Using MACE with MACE-MPA-0, I determine at which share of Se replaced by Te the Young's modulus of Sn4Se3S5 (R3m) is 39.7 GPa, to within 0.8 GPa. My calculations are restricted to the settings 0, 33.3, 66.7 and 100 %, so I cannot evaluate any value in between.

My first calculation is at 33.3 %, with a result of 52.4 GPa.

The value is above the target, and one run does not show the direction. A second run at 0 % gives 55.4 GPa.

I reverse the direction and run at 100 %. It yields 39.3 GPa.

With this the target is met, and I close the search after three runs.

Interpolating the results, exactly 39.7 GPa corresponds to about 98.0 %.